Tuning the density of Li2TaNbO6 (R-3) by biaxial strain in the (0001) plane

To find the biaxial strain in the (0001) plane at which Li2TaNbO6 (R-3) had a density of 5.78 g/cm³, within 0.01 g/cm³, a series of MACE-MPA-0 calculations was run in MACE. Runs were possible at 0, +1.2, +2.4 and +3.6 % and at no intermediate or further settings.

The search began at +2.4 %, which gave 5.61 g/cm³.

The result up to this point had been too low. As stretching a crystal usually lowers its density, 0 % lay on the side that should correct this, and it gave 5.78 g/cm³.

That value was close enough to 5.78 g/cm³, and no further runs were made. In total the search took two runs.